**Worked example: the biaxial strain in the (001) plane at which Ba2HfTiO6 (P4/mmm) reaches a given density**

At what biaxial strain in the (001) plane does the density of Ba2HfTiO6 (P4/mmm) reach 7.196 g/cm³, to within 0.010 g/cm³? We answer this with calculations using PBEsol in VASP 6.6.1. The calculations can be carried out only at the following settings: -0.75, 0, +0.75 and +1.5 %.

The first run, at 0 %, gives 7.352 g/cm³. Our value is too high at this stage. Since stretching a crystal usually lowers its density, the next setting to try is +0.75 %, and it gives 7.274 g/cm³.

The straight line through the last pair of points crosses the target at about +1.50 %, so the next run is at +1.5 %, the nearest setting. It yields 7.197 g/cm³. We are within the tolerance, so the search is complete.